Which of 13 crystals of space group F-43m has a shear modulus of 38.79 GPa, within 1.00 GPa? The shear modulus is calculated with PBEsol in GPAW, one candidate at a time.

The table below lists the volume per atom of each candidate, taken from earlier calculations.

```
candidate  volume per atom (Å³)
Na2AgSn                  21.625
Na2GaIn                  22.118
LiCdAuSn                 18.735
Li2AlAg                  15.239
Li2TlCd                  19.016
CsKNiF6                  17.354
CsKPtF6                  18.387
CaLiAlAg                 19.334
CsRbSnCl6                29.503
Li2CdAg                  16.871
Li2AuGe                  14.697
CsRbSnBr6                34.202
AlNiRhRu                 12.705
```

Earlier data on crystals of space group F-43m show a tendency that helps here. Those with a larger volume per atom mostly have a lower shear modulus, and the next candidate is chosen accordingly.

1. The first candidate is Li2TlCd, with a shear modulus of 19.55 GPa.
2. Since the result lies below the target, we turn to a crystal with a smaller volume per atom. This is Li2AuGe, at 14.697 Å³, and it gives 35.46 GPa.
3. A linear estimate through the last two results gives a volume per atom of about 13.793 Å³. Next is AlNiRhRu, with 12.705 Å³, the closest among the remaining candidates. The result is 89.67 GPa.

After three runs, the search ends without a match. The results so far and the rule that guided the search place the wanted crystal at a volume per atom between 12.705 Å³ and 14.697 Å³, yet none of the untried candidates falls in that range. The closest result was that of Li2AuGe, at 35.46 GPa.